### Setting the volume per atom of InAgBi (Imm2) through the strain along [010] under uniaxial stress

For InAgBi (Imm2), the aim is to find the strain along [010] under uniaxial stress at which the volume per atom becomes 24.39 Å³, within 0.01 Å³. This was done with PBE+D3(BJ), using VASP 6.6.1. I should say that runs are possible at -2, -1, 0, +1 and +2 % and at nothing in between.

Starting at 0 %, the result was 24.37 Å³. Up to now the value is too low. It is known that stretching a crystal usually gives it more volume. Following that, the search moves on to +1 %, where the result is 24.42 Å³. So no available setting works here. The results for the neighbouring settings 0 % and +1 % bracket 24.39 Å³, but both miss the tolerance. 0 % is the closer one, giving 24.37 Å³. If we join the two results with a straight line, it reaches 24.39 Å³ at about +0.4 %.